At which biaxial strain in the (100) plane does the maximum atomic spin moment of TiFeTe4 (P2/m) reach 1.59 μB, within 0.01 μB? Calculations with rVV10 in the unnamed plane-wave code answer this. The data set covers -3, -2, -1 and 0 % and no other settings.

At -3 %, the first run gives 1.47 μB.

At the end setting of the first run, the value was too low. So the search can only move one way. -2 % comes next, with a result of 1.53 μB.

By a straight line through the last two points, the target lies at about -1.0 %. Nearest setting: -1 %. Result: 1.59 μB.

The target is met within the tolerance. The search ends after three runs.